For ZnTe (zinc blende), runs with PBE+D3(BJ) in CP2K 2026.2 were used to locate the biaxial strain in the (001) plane that gives a band gap of 1.242 eV ± 0.010 eV. The search is restricted to the computed settings, namely 0, +0.8, +1.6 and +2.4 %.

A first calculation at 0 % gives 1.315 eV. A value that is too high at the outermost setting leaves only one direction open. This was the outcome of the first run, and the search continued with +1.6 %, which gave 1.161 eV. A straight line through the last two runs reaches the target at about +0.76 %. The nearest available setting is +0.8 %, which gives 1.237 eV. The search is complete. The setting +0.8 % gives 1.237 eV, within the tolerance.